**Target mean nearest-neighbour distance for TiNi4W (C2/m): search over biaxial strain in the (010) plane**

The biaxial strain in the (010) plane is sought at which TiNi4W (C2/m) has a mean nearest-neighbour distance of 2.558 Å, to within 0.002 Å. The mean nearest-neighbour distance is calculated with MACE-MPA-0 using MACE. Runs can be performed at -2, -1, 0, +1 and +2 %, and at no other setting.

Run 1 is made at +2 % and gives 2.582 Å. It is known that stretching a crystal usually moves its atoms apart. As the value was too high, the search moved to 0 %, and the result was 2.565 Å.

A linear estimate based on the last two runs points to about -0.8 %, and the nearest available setting, -1 %, yields 2.557 Å. This is within the tolerance, and the search was stopped after three runs.